# A crystal of specified band gap from crystals of the CsCl type

Among 8 crystals of the CsCl type, one with a band gap of 3.171 eV, within 0.090 eV, is sought. Candidates are calculated one at a time with G0W0@PBE in VASP. The structures used here are those relaxed with PBE. The candidates, with their known mean atomic mass:

| candidate | mean atomic mass (u) |
|---|---|
| KI | 83 |
| RbBr | 83 |
| CsCl | 84 |
| KBr | 60 |
| KCl | 37 |
| TlBr | 142 |
| RbF | 52 |
| CsI | 130 |

The choice is guided by earlier results for crystals of the CsCl type: where the mean atomic mass is higher, the band gap is mostly smaller.

KI comes first and gives 5.253 eV.

Too high, hence a higher mean atomic mass. CsI, at 130 u, gives 5.709 eV.

The result for CsI goes the wrong way, showing that mean atomic mass is not all that counts. The search continues. To bring the value down, TlBr with a higher mean atomic mass (142 u) is calculated next: 3.119 eV.

This crystal meets the target 3.171 eV within the tolerance and ends the search after three runs.